Finding a suitable ionisation energy among films that contain indium

The task is to find, among 8 films that contain indium, a crystal whose ionisation energy is 6.341 eV, to within 0.060 eV. Each candidate is calculated in turn with HSEsol in VASP. The crystal structures were relaxed beforehand with PBEsol, a different method from the one used for these values.

Each candidate's band gap has been calculated before, and the values are summarised below.

```
candidate,crystal structure,film,band gap (eV)
YSc2InN4(100),I-4m2,11.6 Å,1.93
Sc5Al5In10P4N16(010),–,"8 Å, P at the surface",2.10
InP(110),zinc blende,6.2 Å,1.10
TaInO4(001),P2/c,10.3 Å,4.31
ScInSO(11-20),–,"7 Å, O at the surface",1.85
Al2InP3(11-20),P3m1,4.0 Å,2.81
In3As2P(110),C222_1,5.7 Å,1.68
InAs(110),zinc blende,12.9 Å,1.19
```

For films that contain indium, a larger band gap has mostly gone together with a higher ionisation energy in earlier results. We use this to decide which candidate to try.

The search starts with YSc2InN4(100), which gives 4.333 eV. Below the target: a larger band gap is needed, and TaInO4(001), at 4.31 eV, gives 7.935 eV. This is above the target. A smaller band gap should help. Al2InP3(11-20) has a band gap of 2.81 eV, and its result is 6.329 eV. That is close enough to 6.341 eV, and the search ends with this crystal.